# A screen of films that contain sulfur by electron affinity

To find a crystal with an electron affinity of 4.211 eV within 0.070 eV among 11 films that contain sulfur, candidates are calculated one after another with HSE06 in VASP. The calculations rest on structures relaxed earlier with r2SCAN.

Earlier calculations provide the band gap of all candidates, as summarized below.

<table>
<tr><th>candidate</th><th>crystal structure</th><th>film</th><th>band gap (eV)</th></tr>
<tr><td>PtS(101)</td><td>P4_2/mmc</td><td>9.0 Å</td><td>1.2</td></tr>
<tr><td>ScTlS2(11-20)</td><td>P6_3/mmc</td><td>9.3 Å</td><td>2.1</td></tr>
<tr><td>Ga2GeS(110)</td><td>I-42d</td><td>4.0 Å</td><td>2.1</td></tr>
<tr><td>MnZnS2(11-20)</td><td>P3m1</td><td>3.8 Å</td><td>3.1</td></tr>
<tr><td>Sn2Pb3Se4S(11-20)</td><td>R3m</td><td>8.5 Å</td><td>1.5</td></tr>
<tr><td>GaInTeS2(010)</td><td>Imm2</td><td>15.0 Å</td><td>2.7</td></tr>
<tr><td>InCdSbS(11-20)</td><td>R3m</td><td>6.6 Å</td><td>1.8</td></tr>
<tr><td>MgPb3S4(10-10)</td><td>R-3m</td><td>5.8 Å</td><td>0.9</td></tr>
<tr><td>HfTiS4(010)</td><td>Cmmm</td><td>8.4 Å</td><td>1.3</td></tr>
<tr><td>Zn4SeS3(11-20)</td><td>P3m1</td><td>7.7 Å</td><td>3.7</td></tr>
<tr><td>SnPbTeS(100)</td><td>Pmmn</td><td>8.7 Å</td><td>1.0</td></tr>
</table>

Earlier results for films that contain sulfur show that those with a larger band gap mostly have a smaller electron affinity, and this guides the choice of candidates.

The first candidate is Zn4SeS3(11-20), with an electron affinity of 3.059 eV.

A value that is too low calls for a smaller band gap, so ScTlS2(11-20), whose band gap is 2.1 eV, is calculated next, giving 2.570 eV.

Contrary to the rule of thumb, ScTlS2(11-20) takes the value further from the target, which shows that the band gap alone does not decide it. The search goes on. Since the result falls short of the target, the next choice is MgPb3S4(10-10), whose band gap of 0.9 eV is smaller. It yields 4.237 eV.

This crystal is the one sought, which ends the search after three runs.